Using LDA in VASP 6.6.1, I calculate the linear thermal expansion coefficient at 300 K of 12 crystals of two elements one by one until one comes to 10.99 ×10⁻⁶/K, within 0.40 ×10⁻⁶/K.

For each candidate, the Debye temperature is known from earlier work, and I collect the values in the following table.

| candidate | structure | elastic Debye temperature (K) |
|---|---|---|
| InP | zinc blende | 300 |
| SrCl2 | fluorite | 251 |
| AlCo | CsCl type | 648 |
| SnSe | rock salt | 252 |
| AgCl | rock salt | 151 |
| CaSe | rock salt | 346 |
| Be5Co | F-43m | 1038 |
| HfAl3 | Cu3Au type | 431 |
| AlNi | CsCl type | 539 |
| ScAs | rock salt | 421 |
| Mg2Si | antifluorite | 574 |
| BaS | rock salt | 259 |

Earlier results for crystals of two elements show that those with a higher Debye temperature mostly have a smaller linear thermal expansion coefficient at 300 K. I use this to choose the next candidate. Starting with CaSe, I find 13.61 ×10⁻⁶/K. This is too high, so I take a crystal with a higher Debye temperature next: HfAl3, whose Debye temperature is 431 K. It gives 11.12 ×10⁻⁶/K. This is the crystal I was after, which ends the search.